The aim is to find the pressure at which ZrO2 (P4_2/nmc) has a density of 6.208 g/cm³, to within 0.009 g/cm³. Calculations were carried out with PBEsol in the unnamed plane-wave code. The available settings are limited to 0, 1.5, 3 and 6 GPa.

A first calculation at 0 GPa gives a value of 6.152 g/cm³. So far the value is too low. It is known that pressure raises the density. The search therefore continues with 3 GPa, and the result is 6.249 g/cm³.

The last two runs, joined by a straight line, point to approximately 1.7 GPa. At 1.5 GPa, the closest available setting, the value is 6.202 g/cm³. As this lies within the tolerance around the target value, 6.208 g/cm³, the search stops here after three runs.